Goal: an effective electron mass of 0.170 mₑ, within 0.010 mₑ, among 9 crystals that contain gallium. Candidates are run singly with PBEsol+D3(BJ) in SIESTA 5.4.2.

The table lists the band gap of every candidate, taken from earlier calculations.

| candidate | band gap (eV) |
|---|---|
| LuAlGa2O6 (Cm) | 2.73 |
| Al4GaAs3N2 (I-4m2) | 1.03 |
| AlGa6Sb2As5 (Cm) | 0.34 |
| GaInAsP (Pmm2) | 0.43 |
| AlGa2InO6 (Cm) | 2.17 |
| GaBSbP (R3m) | 0.68 |
| Al4GaSb2As3 (I-4m2) | 0.73 |
| GaS (R3m) | 1.29 |
| GaIn3P4 (R3m) | 0.65 |

In earlier results for crystals that contain gallium, the band gap and the effective electron mass mostly rise together. A candidate with a larger band gap is therefore expected to have a larger effective electron mass. The search starts with Al4GaSb2As3: effective electron mass is 0.158 mₑ. To raise the value, Al4GaAs3N2 (band gap 1.03 eV, so larger) is tried: 0.175 mₑ. With this result inside the tolerance, this crystal is the answer. The search ends.